For SrAg2 (Imma), the biaxial strain in the (001) plane is sought at which the density equals 6.45 g/cm³ to within 0.01 g/cm³. The runs use PBE in SIESTA. Calculations can be done at 0, +1, +2 and +3 % and at no other setting.

The first run, at +1 %, gives 6.47 g/cm³. It is known that stretching a crystal usually lowers its density. With the current value too high, the search continues at +3 %, which yields 6.35 g/cm³. The target lies between the results at +1 % and +3 %, so the next run is at +2 %, between them. It gives 6.41 g/cm³. The neighbouring settings +1 % and +2 % give results on either side of 6.45 g/cm³, but neither lies within the tolerance. The closer of the two is +1 %, with 6.47 g/cm³. A straight line between the two results reaches 6.45 g/cm³ at about +1.3 %.